## Setting the volume per atom of Au (fcc) through the pressure

The task was to find, by calculation with EAM in LAMMPS, the pressure at which Au (fcc) has a volume per atom of 16.78 Å³ within 0.03 Å³. Keep in mind that we can run it at 0, 2, 4 and 6 GPa, and at no other setting.

The first run, at 0 GPa, gave 16.98 Å³. The value so far is too high. Since pressure lowers the volume per atom, the next setting belongs on the side that corrects this, so I tried 4 GPa, which gives 16.60 Å³.

Going by a straight line through the last two points, the target should be reached near 2.1 GPa. The nearest available setting, 2 GPa, gave 16.78 Å³. That meets the target within the tolerance, so there was no need to go further. In all, the search used three runs.